**Searching crystals of the CsCl type for a given lattice parameter a**

Target: a lattice parameter a of 3.835 Å, within 0.040 Å. Candidates: 14 crystals of the CsCl type. Each is calculated in turn with rVV10 in Quantum ESPRESSO 7.5.

The mean atomic mass of each candidate is already known:

| candidate | mean atomic mass (u) |
|---|---|
| GaRu | 85 |
| RuSi | 65 |
| ScRu | 73 |
| LaIn | 127 |
| ZnAu | 131 |
| PbSe | 143 |
| AlPt | 111 |
| ZnCu | 64 |
| LaMg | 82 |
| AlRu | 64 |
| ZnAg | 87 |
| AlRh | 65 |
| ZrCu | 77 |
| ZrAg | 100 |

Earlier results for crystals of the CsCl type show that those with a higher mean atomic mass mostly have a larger lattice parameter a. This guides the choice of candidate. ZnAg comes first. Its lattice parameter a is 3.205 Å. Since the value is too low, ZnAu is tried next for its higher mean atomic mass of 131 u. It gives 3.210 Å. Too low. Next comes PbSe, with a higher mean atomic mass of 143 u. Result: 3.808 Å. This crystal meets the target of 3.835 Å, and the search ends after three runs.